At which biaxial strain in the (001) plane does the mean nearest-neighbour distance of BaSrTe2O6 (Pm) come to 2.0376 Å, within 0.0007 Å? Calculations with LDA in VASP are used to answer this. Only the following settings can be computed: 0, +1, +2 and +3 %.

The first run, at 0 %, gives 2.0329 Å. The last result is too low. Given that stretching a crystal usually moves its atoms apart, the search moves to +2 %. This setting yields 2.0423 Å. A straight line through the last two runs reaches the target at about +1.0 %. The nearest available setting is +1 %, which gives 2.0375 Å. With this result the target of 2.0376 Å is met within the tolerance, after three runs in total.